Problem: for AlIn3O6 (R3), which biaxial strain in the (0001) plane brings the band gap to 2.017 eV within 0.010 eV? Each trial is an LDA calculation in GPAW 26.7.0. Runs are possible only at -1.6, -0.8, 0, +0.8 and +1.6 %.

A first run at +1.6 % yields 1.716 eV. Since the first run sat at the end of the range and came out too low, the search can move in one direction only. Step: 0 %, giving 1.891 eV. A straight line through the last two runs reaches the target at about -1.15 %. The nearest available setting is -0.8 %, which gives 1.961 eV. The last two runs, joined by a straight line, meet the target at about -1.44 %. At -1.6 %, the nearest setting, the result is 2.011 eV. This matches 2.017 eV within the tolerance, which ends the search.

The runs are listed below in the order in which they were made.

```
strain (%)  band gap (eV)
1.6                 1.716
0                   1.891
-0.8                1.961
-1.6                2.011
```